We want to find the share of Ge replaced by Si at which Ge (diamond) has a Debye temperature of 419 K, to within 10 K. The calculations are done with PBEsol in VASP 6.6.1. Keep in mind that calculations are possible at 0, 37.5, 50, 87.5 and 100 % and at no other settings.

The starting point is 87.5 %, with a result of 566 K.

That is too high. With one run we cannot tell which way to go, so a second run is made at 50 %. It gives 454 K.

From a linear estimate through the two most recent runs, the target should lie at about 38 %. The next run is at 37.5 %, the nearest available setting, and gives 423 K.

With this, the target of 419 K is met within the tolerance, and the search stops.